This section searches 16 crystals of space group P4/mmm that contain aluminium for one whose Fermi velocity is 5.8 ×10⁵ m/s, within 0.3 ×10⁵ m/s. Each candidate is calculated separately with r2SCAN in VASP.

For each candidate, the volume per atom has been determined in earlier calculations:

```
candidate,volume per atom (Å³)
ScAlAs2,19.71
AlCu2W,13.11
Ti2AlCu,15.07
MnAl2,16.27
AlGeAsSe,19.86
Al2NiPt,13.07
Al2CoRh,12.30
Al2CoNi,11.48
TaAlCo2,12.57
Al3Ag,16.21
Al2PtRh,13.80
Al2Cu,15.86
HfAl,18.54
AlIn,21.29
NbAlRu2,14.70
HfAlC2,11.39
```

Earlier results for crystals of space group P4/mmm that contain aluminium show that a larger volume per atom mostly goes with a higher Fermi velocity. This tendency guided the choice of candidates. The first candidate is ScAlAs2, with a calculated Fermi velocity of 6.4 ×10⁵ m/s. Since the result is too high, HfAl is chosen next for its smaller volume per atom of 18.54 Å³. Its calculated value is 5.6 ×10⁵ m/s. Its value lies within the tolerance, and it is thus the crystal sought.